At which strain along [110] under uniaxial stress does the minimum direct gap of WO3 (P4/ncc) reach 1.09 eV, within 0.03 eV? We answer this with PBEsol calculations in GPAW 26.7.0. Runs can be performed at -3, -1.5, 0, +1.5 and +3 %, but not at any intermediate setting.

The first calculation, at 0 %, yields 0.98 eV. That is below the target. A second run, at +1.5 %, gives 0.66 eV and shows the direction.

Since the value moved away from the target, we turn to -1.5 %, which yields 1.11 eV. This matches the target of 1.09 eV within the tolerance, so the search ends. Between the calculated points, a value of exactly 1.09 eV corresponds to about -1.27 %.